The biaxial strain in the (001) plane at which HfSiSn2O8 (Cmmm) attains a mean nearest-neighbour distance of 1.929 Å, within 0.002 Å, is sought through calculations with PBE in SIESTA 5.4.2. The runs are restricted to -1.5, 0, +1.5 and +3 %.

At +1.5 % the result is 1.952 Å. It is known that stretching a crystal usually moves its atoms apart. As the value obtained so far is too high, -1.5 % is chosen next and yields 1.928 Å. This is within the tolerance of the target, and the search ends.